Calculations with r2SCAN+D3(BJ) in VASP 6.6.1 serve to find the biaxial strain in the (0001) plane at which the in-plane stress of NiSe2 (CdI2 type) equals -2.2 GPa within 0.5 GPa. Calculations are available only at -2.4, -1.2, +1.2 and +2.4 %.

Starting at +1.2 %, the result is 2.3 GPa. The result is too high, and because more stretching needs more tensile stress, the search moves to -1.2 %, where the value is -2.4 GPa. This falls within the tolerance, which concludes the search.